I wanted one of 11 crystals of space group I-4 with a minimum direct gap of 2.8 eV, within 0.3 eV. The candidates were calculated one by one with G0W0@PBE in VASP 6.6.1. The crystal structures were relaxed beforehand with a different method, PBEsol.

The table lists the mean atomic mass of each candidate, which was known beforehand:

```json
[
  {"candidate": "Ga4InAs5", "mean atomic mass (u)": 76.8},
  {"candidate": "AlAsO4", "mean atomic mass (u)": 27.7},
  {"candidate": "GaPO4", "mean atomic mass (u)": 27.4},
  {"candidate": "Al5AsP4", "mean atomic mass (u)": 33.4},
  {"candidate": "BeTeO4", "mean atomic mass (u)": 33.4},
  {"candidate": "BeSeO4", "mean atomic mass (u)": 25.3},
  {"candidate": "Mg2SiGeN4", "mean atomic mass (u)": 25.7},
  {"candidate": "TiSiO4", "mean atomic mass (u)": 23.3},
  {"candidate": "AlNO4", "mean atomic mass (u)": 17.5},
  {"candidate": "Al4SbAs2P", "mean atomic mass (u)": 51.3},
  {"candidate": "Al5Sb4As", "mean atomic mass (u)": 69.7}
]
```

Among crystals of space group I-4, the earlier data show mean atomic mass and minimum direct gap mostly moving in opposite directions: a higher mean atomic mass usually means a smaller minimum direct gap. The choice of candidates follows that.

I started with TiSiO4, which gives 7.2 eV. Since the result is above the target, I picked a crystal with a higher mean atomic mass, Al4SbAs2P with 51.3 u, and got 1.7 eV. Since the result is below the target, I picked a crystal with a lower mean atomic mass, Al5AsP4 with 33.4 u, and got 2.7 eV. This one meets the target of 2.8 eV, so the search ends here after three runs.